Search over 10 crystals of four elements for a Young's modulus of 28 GPa, to within 4 GPa. Calculations: PET-MAD-S 1.6 in UPET 0.3.1, one crystal at a time. From previous calculations, the mean nearest-neighbour distance of each candidate is as follows.

```
candidate            mean nearest-neighbour distance (Å)
AlIn2AsN2 (Imm2)                                  2.0802
Li4Zn4Sb3P (P-43m)                                2.5847
Al2GaInSe6 (P-3m1)                                2.5285
Mg3Hg3Te4Se2 (P3m1)                               2.7325
TiAlIrRu (P4mm)                                   2.6102
Mg2Cd2HgTe5 (R3m)                                 2.8147
Ge3TeSeS (Cm)                                     2.5845
Cs2AuSbCl6 (P4/mmm)                               2.8147
RbY2CuS4 (Cmcm)                                   2.6004
AlGa2SbP2 (Imm2)                                  2.4303
```

Within crystals of four elements, earlier results suggest that a larger mean nearest-neighbour distance mostly means a lower Young's modulus. Candidates picked with that in mind.

1. For Mg3Hg3Te4Se2, taken first, the calculated Young's modulus is 37 GPa.
2. The value is too high, so the next pick has a larger mean nearest-neighbour distance. Mg2Cd2HgTe5, with 2.8147 Å, gives 28 GPa.

Match found: this is the crystal that was looked for. Search closed.